Finding the pressure that gives CsF (rock salt) a chosen bulk modulus

At which pressure does CsF (rock salt) reach a bulk modulus of 41 GPa, within 1 GPa? We answer this with PBEsol calculations in VASP 6.6.1. We can run at 0, 1, 2 and 3 GPa only.

We start at 0 GPa and obtain 26 GPa. Since the opening run used a limiting setting and its value was too low, only one side is left to try. Running 2 GPa next gives 36 GPa. The linear estimate from the last two runs is about 3.0 GPa. At 3 GPa, the nearest setting available, the result is 41 GPa. The target of 41 GPa is thus met within the tolerance after three runs.